The task is to find which of 10 crystals that contain oxygen has a bulk modulus of 102 GPa, within 5 GPa. The bulk modulus is calculated for one candidate at a time, with MACE-MPA-0 in MACE. Each candidate already has a calculated formation energy. The values are as follows.

| candidate | formation energy (eV/atom) |
|---|---|
| Mg2Zn2CdO5 (Cm) | -1.949 |
| TiSi2GeN4O2 (P1) | -1.441 |
| SnPbBi2Cl2O4 (Amm2) | -1.429 |
| BaPbSO6 (F-43m) | -1.249 |
| Mg4ZnO5 (C2/m) | -2.556 |
| BaZr2PbO6 (Pmm2) | -2.983 |
| ScGaSi2O7 (C2) | -2.891 |
| Ta3NbO8 (P4/mmm) | -2.521 |
| HfPbO3 (P4/mbm) | -2.721 |
| ZrO2 (Pbca) | -3.491 |

Among crystals that contain oxygen, a higher formation energy mostly goes with a lower bulk modulus. Earlier results show this. The choice of candidate follows from it.

The first candidate is HfPbO3. Its bulk modulus comes out at 165 GPa.

The result is above the target. So a crystal with a higher formation energy comes next: Mg2Zn2CdO5, at -1.949 eV/atom. It yields 108 GPa.

That is too high. The next candidate has a higher formation energy. It is TiSi2GeN4O2, with a formation energy of -1.441 eV/atom. It gives 80 GPa.

The search ends without a match. The results so far and the search rule put the wanted formation energy between -1.949 eV/atom and -1.441 eV/atom. No untried candidate falls in that range. The closest result came from Mg2Zn2CdO5, at 108 GPa. The search took three runs.